# Finding a target mean nearest-neighbour distance among crystals that contain antimony

Goal: pick, from 11 crystals that contain antimony, a crystal with a mean nearest-neighbour distance of 2.75 Å within 0.01 Å. The mean nearest-neighbour distance comes from PBE runs in the unnamed plane-wave code, one candidate at a time.

The table below lists the known mean atomic mass of each candidate.

| candidate | mean atomic mass (u) |
|---|---|
| HfTiSbP (P6_3mc) | 94.8 |
| Ta3Mn3Sb2 (Pmm2) | 118.9 |
| AuGe2SbTe5 (P3m1) | 122.4 |
| ZrHf2Ta3Sb2 (Pm) | 154.3 |
| AlGaSbAs (P3m1) | 73.3 |
| PbSbClO2 (Cmcm) | 79.3 |
| Al3GaSbAs2P (Cm) | 56.7 |
| Al5Sb2P3 (R3m) | 47.1 |
| Mn3Zn2Co6Sb (P-3m1) | 64.2 |
| Al3In3Sb2AsP3 (Aem2) | 69.7 |
| Li2PtSb (F-43m) | 82.7 |

For crystals that contain antimony, earlier results link a higher mean atomic mass to a larger mean nearest-neighbour distance in most cases, and the search follows this trend.

1. First, PbSbClO2 yields 2.42 Å.
2. The result falls short of the target. We move to a higher mean atomic mass and take ZrHf2Ta3Sb2 (154.3 u), which yields 2.78 Å.
3. To bring the value down, we pick a crystal with a lower mean atomic mass, AuGe2SbTe5 at 122.4 u. It gives 2.95 Å.
4. AuGe2SbTe5 breaks the rule of thumb and moves the value away from the target. Other factors besides mean atomic mass clearly matter, so the search proceeds. To bring the value down, we pick a crystal with a lower mean atomic mass, Li2PtSb at 82.7 u. It gives 2.75 Å.

The result lies within the tolerance, so this is the crystal we look for, found after four runs.